Finding the pressure that gives ZrPdF6 (R-3) a target reflectance at 589 nm

We want the pressure at which ZrPdF6 (R-3) has a reflectance at 589 nm of 4.00 %, give or take 0.03 %. The runs below use r2SCAN in VASP. The choice is limited to 0, 1.5, 3, 4.5 and 6 GPa, so any answer has to be one of those.

I started at 0 GPa, which gives 2.68 %. Too low on the first try, and that try was already at one end of the range. So the remaining candidates all lie on one side, and the next run uses 1.5 GPa, giving 3.56 %. We moved toward the target but didn't reach it, so I continued to 4.5 GPa, which gives 4.00 %. That is within the tolerance, so the search stops here.